# Search over strain along [1-100] under uniaxial stress for a target mean nearest-neighbour distance of HfTeSe (P3m1)

For HfTeSe (P3m1), the strain along [1-100] under uniaxial stress is sought at which the mean nearest-neighbour distance equals 2.7139 Å to within 0.0010 Å. The runs were made in VASP 6.6.1 with PBE+D3(BJ). Calculations can be carried out only at the following settings: -3, -1.5, 0, +1.5 and +3 %.

A first run was made at +1.5 %, giving 2.7334 Å. Because stretching a crystal usually moves its atoms apart, a value that is too high indicates on which side the next setting should lie. The run is therefore made with -1.5 %. It gives 2.7225 Å. According to a straight line through the last two points, the target lies at about -3.9 %. A run at the nearest setting, -3 %, yielded 2.7133 Å. The value is accepted, since it falls within the tolerance of the target. The search ends after three runs.